# Crystals that contain sulfur screened for a target minimum direct gap

The task is to find a crystal among 16 crystals that contain sulfur whose minimum direct gap is 1.276 eV. A deviation of 0.090 eV is allowed. We calculate one candidate after another with rVV10 in the unnamed plane-wave code.

We start from known values. The table shows the volume per atom of each candidate, taken from earlier calculations.

| candidate | volume per atom (Å³) |
|---|---|
| Ge7SnSe7S (Pm) | 25.20 |
| ZrSnSeS3 (P3m1) | 24.26 |
| SnS2 (Ibam) | 29.17 |
| PTeS2 (P1) | 29.14 |
| SnSeS (P3m1) | 25.29 |
| CS2 (Pnma) | 24.99 |
| H4CSN2 (Pnma) | 10.55 |
| H3C4S (P2_1/c) | 11.42 |
| PbAs2Te2S2 (R-3m) | 26.99 |
| H2C4SN (P2_1/c) | 11.49 |
| Hf3Se2S4 (P-3m1) | 23.71 |
| GaS (C2/m) | 22.40 |
| HfS2 (Fd-3m) | 23.24 |
| ZrPt3S8 (P-3m1) | 20.41 |
| Cu2C2SN2O (Pm) | 16.09 |
| Ge2Pb2TeSe2S (Pm) | 28.65 |

Earlier results for crystals that contain sulfur show a trend. Those with a larger volume per atom mostly have a smaller minimum direct gap. We use this to choose the next candidate. The first candidate is SnSeS. Its minimum direct gap comes out as 0.724 eV. We are below the target. Next is GaS, with a smaller volume per atom of 22.40 Å³. Its result is 1.325 eV. The result is close enough to the target. This crystal is the answer.